The objective is a band gap of 3.15 eV for SrO (rock salt), to within 0.01 eV, by adjusting the pressure. Each run is a PBEsol calculation in Elk 10.4.9. The geometries were taken from an earlier relaxation with r2SCAN. Only the following settings can be evaluated: 0, 5, 10 and 20 GPa.

The first run, at 0 GPa, gives 3.22 eV.

With the first run at the limit of the range giving too high a value, the remaining settings all lie on one side of it. Of these, 10 GPa is taken next. The result is 3.15 eV. The result agrees with the target of 3.15 eV within the tolerance, so no further runs are needed.